### Finding the strain along [0001] under uniaxial stress at which ZrHfN2 (P-6m2) reaches a chosen volume per atom

Calculations with r2SCAN in VASP are used to find out which strain along [0001] under uniaxial stress brings the volume per atom of ZrHfN2 (P-6m2) to 11.64 Å³, to within 0.01 Å³. No settings other than -3, -2, -1 and 0 % can be used in the calculations.

Starting at -1 %, the calculated value is 11.71 Å³. At this stage the value is too high. Since stretching a crystal usually gives it more volume, the search moved to -3 %, and the calculation there gave 11.56 Å³. A straight line through the last two runs reaches the target at about -1.9 %. The nearest setting available is -2 %, which gives 11.64 Å³. This meets the target of 11.64 Å³ within the tolerance, and the search ends.

The table below lists all the runs described above, in the order in which they were made.

| strain (%) | volume per atom (Å³) |
|---|---|
| -1 | 11.71 |
| -3 | 11.56 |
| -2 | 11.64 |